Using VASP 6.6.1 with LAK, we search for the biaxial strain in the (001) plane that gives GeC (rock salt) a volume per atom of 10.17 Å³, accepting any result within 0.04 Å³ of this value. Only the settings -3, -1.5, 0, +1.5 and +3 % are admissible in the runs, which means that the search proceeds over these values alone.

A first calculation at 0 % gives a value of 10.35 Å³.

As the current result is too high and stretching a crystal usually gives it more volume, the search continues on the side this indicates, with -3 %. That run gives 10.03 Å³.

The linear estimate from the last two runs places the target at roughly -1.7 %, so the next run is made at -1.5 %, the nearest setting available. It gives 10.17 Å³.

The result therefore agrees with the target of 10.17 Å³ within the tolerance, and no further runs are needed.